We search for the biaxial strain in the (10-10) plane that gives Si5Ge7 (P3m1) a density of 3.946 g/cm³ within 0.020 g/cm³. The density is calculated with r2SCAN in GPAW. Only the settings -3, -1.5, 0, +1.5 and +3 % are available for calculation.

The search starts at 0 %, which gives 4.141 g/cm³. The last result was too high. The relevant physical fact is that stretching a crystal usually lowers its density. Accordingly, +1.5 % was chosen next. This run gave 4.043 g/cm³. From a straight line through the last two results, the target lies at about +3.0 %. The next run is at +3 % and gives 3.954 g/cm³. The target is met within the tolerance. The search ends with this run.